For AlN (rock salt), the strain along [001] under uniaxial stress is varied until the volume per atom comes to 8.59 Å³ within 0.01 Å³. Method: MEAM, program: LAMMPS 22 Jul 2025. The available settings are limited to -1.5, -0.75, 0, +0.75 and +1.5 %.

Starting at 0 %, a value of 8.56 Å³ is found.
Because stretching a crystal usually gives it more volume, and the value obtained so far is too low, the search was moved to +0.75 %. This run gave 8.59 Å³.
The result lies within the tolerance of the target, so the search was ended after two runs.